## Finding a crystal of the desired longitudinal speed of sound among crystals of three elements

We looked for a crystal with a longitudinal speed of sound of 7.5 km/s, within 0.2 km/s, among 15 crystals of three elements. Each candidate was calculated in turn with PET-OMat-S in UPET. Values of the volume per atom, known for each candidate from earlier work, are given in the table below.

```
candidate     structure  volume per atom (Å³)
TiTaSi2            Immm                  15.3
ScPdSb     half-Heusler                  21.6
HfMoN2             P3m1                  11.1
YNbPd              I4mm                  20.9
Pd2RuBi3           R-3c                  22.4
Sc5In3N8           Pmm2                  12.1
GaCuAg             P3m1                  15.6
Ti3IrSi4             Pm                  14.5
FeNiTe2           P-3m1                  17.8
AlCo2Ag3           P2/m                  14.9
CoNiPt             Imm2                  12.6
NaMgAs           P4/nmm                  23.4
LuScOs4          P6_3mc                  17.2
Al2CoRu         Heusler                  12.6
TiSiC2            P-4m2                  12.0
```

Previous results had indicated that, among crystals of three elements, a larger volume per atom usually meant a lower longitudinal speed of sound, and candidates were chosen with this in view. The first candidate was TiSiC2, whose longitudinal speed of sound came out at 8.3 km/s. The value lay above the target. The next candidate therefore had a larger volume per atom: Ti3IrSi4, with 14.5 Å³, which gave 6.2 km/s. This was too low, so a crystal with a smaller volume per atom was taken next: CoNiPt, whose volume per atom was 12.6 Å³. It gave 4.6 km/s. The result for CoNiPt moved away from the target, against the rule of thumb, so the volume per atom was not all that counted. The search went on. As the value was below the target, Sc5In3N8 was calculated next, having a smaller volume per atom, 12.1 Å³. It gave 7.5 km/s. The crystal examined last was accordingly the one being looked for.